Which pressure gives AlIn2N3 (P-3m1) a band gap of 1.01 eV, within 0.02 eV? We answer this with PBE calculations in VASP. We treat the settings as a discrete list: 0, 2, 4 and 8 GPa. A run at any value outside this list is not possible.

Our first setting is 0 GPa. It gives 0.92 eV. Our first choice is the setting at one end of the range, and the result is too low. Only one side is left to search. We continue with 2 GPa, which gives 1.00 eV. We are now within the tolerance, so no further run is needed. The search takes two runs in total.